The target is a band gap of 3.46 eV for YGa2InO6 (R3), within 0.02 eV. The setting to vary is the biaxial strain in the (10-10) plane. Each run uses HSE06@PBE in GPAW 26.7.0. A separate relaxation with PBE gave the crystal structures. The search is limited to the settings 0, +1, +2 and +3 %.

At +3 %, the first run yields 3.35 eV.

An extreme setting was tried first. The value there is too low. Only one direction is left open. Setting +2 % is run next. It yields 3.46 eV. The target of 3.46 eV is met within the tolerance. The search stops here.